Crystals that contain cobalt screened by density

Our candidates are 13 crystals that contain cobalt. The goal is a density of 4.828 g/cm³, within 0.200 g/cm³. Each calculation uses LAK in VASP 6.6.1 and covers one crystal.

The table below gives the known mean atomic mass of each candidate.

```
candidate      structure  mean atomic mass (u)
CoSb3               Im-3                 106.1
CoRu5Mo2            Amm2                  94.5
CoPdSi4           P4/mmm                  46.3
CoPdO2              R-3m                  49.3
LiCoO2              R-3m                  24.5
NbCo2Ru           P4/mmm                  78.0
MnCo2Si          Heusler                  50.2
Co3Ni2Si10        I4/mmm                  38.3
ScCo3C             Pm-3m                  46.8
AlCoCu      half-Heusler                  49.8
CoPt3Si3Ge            Pm                 100.1
CoPtSiGe            P4mm                  88.7
CoNiSiGe            Pmm2                  54.6
```

Among crystals that contain cobalt, a higher mean atomic mass mostly goes with a higher density, according to earlier results. That helps us pick the next candidate.

We begin with CoPdO2 and get 7.534 g/cm³. Too high. The next candidate should have a lower mean atomic mass. We choose LiCoO2, whose mean atomic mass is 24.5 u, and get 4.933 g/cm³. The search is over after two runs: this crystal is the one we were looking for.